**Which of the crystals that contain selenium has the wanted longitudinal speed of sound**

Among 15 crystals that contain selenium, one with a longitudinal speed of sound of 4.62 km/s, within 0.07 km/s, is sought. Calculations with PET-OMat-S in UPET are run one candidate at a time. For each candidate, earlier calculations provide the volume per atom. These values are given in the table.

```
candidate	structure	volume per atom (Å³)
Cd2Hg2Te3Se	P3m1	35.122
Ga2AgAsSeS	C222_1	23.978
Co2SeS	P-6m2	13.695
FeCo8Se8	Fm-3m	16.186
MgZnSe2	P3m1	25.312
Sc2Se3	Immm	24.757
RbLiSe	P4/nmm	27.236
CdSe	rock salt	23.744
CdPb3Se2S2	R-3m	26.834
Hg7SeS6	Imm2	27.508
CdPb2Te2Se	P-3m1	31.307
Lu3AsSe3	R3m	24.074
InCuSe2	C2/m	21.410
MgCd5Te5Se	Cm	34.816
Cd5Hg3Se4S4	R3m	28.297
```

Earlier results for crystals that contain selenium show a trend. Those with a larger volume per atom mostly have a lower longitudinal speed of sound. We use this to guide the choice.

For Co2SeS, the first candidate, the calculated longitudinal speed of sound is 4.73 km/s.

Too high. A crystal with a larger volume per atom is next. InCuSe2 has 21.410 Å³ and gives 3.54 km/s.

The last two results, on a straight line, put the target near 14.408 Å³ in volume per atom. The nearest remaining candidate, FeCo8Se8 (16.186 Å³), gives 4.62 km/s.

The value fits the target within the tolerance. The search ends after three runs.